## Crystals of space group Cm that contain phosphorus selected by shear modulus

Calculations with SevenNet-0 in SevenNet 0.13.0, carried out for one candidate at a time, are used to find which of 10 crystals of space group Cm that contain phosphorus has a shear modulus of 17.29 GPa within 0.70 GPa. Values of formation energy for the candidates, obtained in earlier calculations, are collected in the table below.

```
candidate    formation energy (eV/atom)
AlGa5Sb5P                         -0.17
Al4As3P                           -0.53
AlGa4P2N3                         -0.29
Al7As2P3N2                        -0.61
Al3Ga2P4N                         -0.53
Al3Ga2As2P3                       -0.52
In6Sb2AsP3                        -0.15
Al6Ga2SbP7                        -0.52
Al6SbAs4P                         -0.45
Al4In4P7N                         -0.36
```

The choice of candidates rests on a trend seen in earlier results for crystals of space group Cm that contain phosphorus, where a higher formation energy mostly comes with a lower shear modulus.

In6Sb2AsP3 is taken first and gives 14.46 GPa. This is too low, so a crystal with a lower formation energy is taken next: AlGa5Sb5P, whose formation energy is -0.17 eV/atom. It gives 17.69 GPa. The result matches the target of 17.29 GPa within the tolerance, so this is the crystal that was looked for.